At which pressure does Ga4Sn3Pb (I-42m) reach a density of 7.735 g/cm³, within 0.010 g/cm³? We answer this with PBEsol calculations in the unnamed plane-wave code. Runs can only be done at 0, 0.5, 1 and 1.5 GPa.

The first run, at 0 GPa, gives 7.535 g/cm³. It is known that pressure raises the density. As the current value is too low, the search moves to 1 GPa and obtains 7.672 g/cm³. A straight line through the last two runs reaches the target at about 1.46 GPa. The nearest available setting is 1.5 GPa, which gives 7.737 g/cm³. The target of 7.735 g/cm³ is thus met within the tolerance after three runs.

The runs described above are listed below in the order they were made.

\begin{tabular}{lr}
\hline
pressure (GPa) & density (g/cm³) \\
\hline
0 & 7.535 \\
1 & 7.672 \\
1.5 & 7.737 \\
\hline
\end{tabular}